The question is at which share of Pt replaced by Cu the lattice parameter c of CoPtO2 (R-3m) reaches 17.405 Å, within 0.040 Å. It is answered by PET-OMAD-S calculations in UPET 0.3.1. The runs are restricted to 0, 25, 50, 75 and 100 %.

A starting run at 0 % yields 17.677 Å. Too high a value was returned by the first run, made at an extreme setting. This left settings on a single side, of which 50 % was taken next. It gave 17.418 Å. The result lies close enough to the target, and no further runs are needed. In total, two runs were made.